Tuning the mean nearest-neighbour distance of Ge4TeSe3 (R3m) through the pressure

Which pressure brings the mean nearest-neighbour distance of Ge4TeSe3 (R3m) to 2.629 Å, give or take 0.001 Å? Runs with LDA in CP2K settle it. The available runs cover 0, 2, 4 and 8 GPa and nothing in between.

At 0 GPa, the first calculation yields 2.650 Å.
So far the result is too high, and pressure usually brings the atoms closer together. That points the search toward 4 GPa, where the value becomes 2.641 Å.
A linear estimate based on the last two runs lands at about 9.3 GPa, so the next run uses 8 GPa, the nearest available setting. It gives 2.629 Å.
With the target reached within the tolerance, no further runs are needed. In total the search took three runs.